Finding the biaxial strain in the (110) plane that gives Al2CoNi (P4/mmm) a target density of states near the Fermi level

Which biaxial strain in the (110) plane gives Al2CoNi (P4/mmm) a density of states near the Fermi level of 0.612 states/eV per atom, to within 0.002 states/eV per atom? Runs with PBEsol in VASP 6.6.1 settle the question. Only the settings -3.6, -2.4, -1.2 and 0 % are available for runs.

You start at 0 % and obtain 0.616 states/eV per atom. The first value is too high, and the setting behind it already lies at the edge of the range. The remaining candidates all lie on one side, and −2.4 % comes next. It yields 0.572 states/eV per atom. With the target bracketed by −2.4 % and 0 %, you choose −1.2 % between them and obtain 0.612 states/eV per atom. This lies within the tolerance, so the search stops.